# HgS (zinc blende): search over biaxial strain in the plane normal to [001] for a target shortest interatomic distance

I am searching for the biaxial strain in the plane normal to [001] that brings the shortest interatomic distance of HgS (zinc blende) to 2.581 Å, within 0.001 Å. Each run is a PBE calculation in the unnamed plane-wave code. Runs are possible at -3, -2.5, -2, -1.5, -1, -0.5, 0, +0.5, +1.5, +2.5 and +3 % and at no other setting.

At 0 % the result is 2.594 Å. So far the result is too high. I know that stretching a crystal usually moves its atoms apart, so the next setting to try was −0.5 %. It gave 2.592 Å. The last two runs, joined by a straight line, point to about −3.25 %. The closest I can take is −3 %, which gives 2.581 Å. Good enough: the result is within tolerance, and I made three runs in total.